The question is which of 10 crystals that contain zirconium has a volume per atom of 12.3 Å³, within 0.2 Å³. I calculated the volume per atom one candidate at a time with PBE in VASP 6.6.1.

For each candidate I already had the mean atomic mass, shown in this table.

| candidate | structure | mean atomic mass (u) |
|---|---|---|
| NaScZr2O6 | I-42m | 35 |
| Zr4CoAg | I422 | 89 |
| ZrHf2SiO8 | I-4m2 | 50 |
| ZrIrSi2 | Pmn2_1 | 85 |
| ZrNbFe4 | F-43m | 68 |
| ZrHfN | Cmmm | 95 |
| ZrCo6SiGe5 | P6mm | 64 |
| Zr6Mn6Zn16Cu | Fm-3m | 69 |
| Zr3HfSi8 | C222 | 56 |
| ZrSi4N5 | R-3m | 27 |

I chose the next candidate using a trend from earlier results: for crystals that contain zirconium, a higher mean atomic mass mostly means a larger volume per atom. The first candidate is ZrHfN, and its volume per atom comes out as 15.8 Å³. Since the value is too high, the next choice is ZrNbFe4, whose mean atomic mass is lower at 68 u. The result is 13.8 Å³. A linear estimate from the last two results gives a mean atomic mass of roughly 48 u, so I went with ZrHf2SiO8 (50 u), the closest left, and got 12.3 Å³. So this is the crystal I was looking for.